Sought: the biaxial strain in the (001) plane at which V2H (I4_1/amd) has a volume per atom of 9.599 Å³, within 0.020 Å³. Calculations with MACE-MPA-0 in MACE. Calculations can be run at -3, -2, -1 and 0 % and at no other settings.

First run at 0 % gives 9.809 Å³.

Current value: too high. Because stretching a crystal usually gives it more volume, the search moves to -2 % and obtains 9.592 Å³.

With 9.592 Å³ at -2 %, the target of 9.599 Å³ is met after two runs.